We search 10 crystals that contain copper for a density of 10.08 g/cm³, within 0.20 g/cm³, calculating one candidate at a time with PBEsol in SIESTA 5.4.2.

We already know the mean atomic mass of every candidate, as the table shows.

| candidate | structure | mean atomic mass (u) |
|---|---|---|
| Cu2O3 | Pn-3m | 35.02 |
| Cr2CuO3 | C2/m | 35.92 |
| In7CuAu4 | P-43m | 137.93 |
| Cu3Rh | Cmmm | 73.39 |
| CuSnSb2 | R3m | 106.44 |
| CuAgAu2Sn2 | Cmcm | 133.80 |
| Rb2Cu2TeSe | P4mm | 84.10 |
| TiCu2 | P6/mmm | 58.32 |
| NaGa2CuO4 | P-6m2 | 36.25 |
| SrCuH3 | cubic perovskite | 30.84 |

Earlier results on crystals that contain copper point to a trend: where the mean atomic mass is higher, the density is mostly higher. This trend guides the choice.

1. Our first choice, NaGa2CuO4, yields 5.12 g/cm³.
2. That is too low, so we turn to a crystal with a higher mean atomic mass: CuSnSb2, with 106.44 u. It gives 6.02 g/cm³.
3. The value is too low. Next comes In7CuAu4, whose mean atomic mass of 137.93 u is higher, and it gives 10.07 g/cm³.

This is the crystal we are looking for, so the search stops here.